The aim is to find the pressure at which Ba (bcc) has a density of 4.80 g/cm³, to within 0.10 g/cm³. Each trial setting is calculated with revTPSS using VASP 6.6.1. Runs are available at 0, 1.5, 3, 4.5 and 6 GPa and at no other settings.

We begin at 0 GPa and obtain 3.71 g/cm³.

The value obtained so far is too low. Since pressure raises the density, the next run uses 3 GPa, which gives 4.74 g/cm³.

That is within the tolerance, and the search stops here, after two runs in total.